The goal is the share of Ge replaced by Si that brings the Debye temperature of Pt3Ge2 (Cmcm) to 274.5 K, with a tolerance of 2.0 K. The runs use MACE-MPA-0 in MACE. The search is limited to the settings 25, 50, 75 and 100 %.

Starting at 50 %, the calculation gives 262.4 K.

Too low, and with only one run the right direction is unclear, so we probe 75 %, which returns 273.6 K. That is within the tolerance, which ends the search after two runs.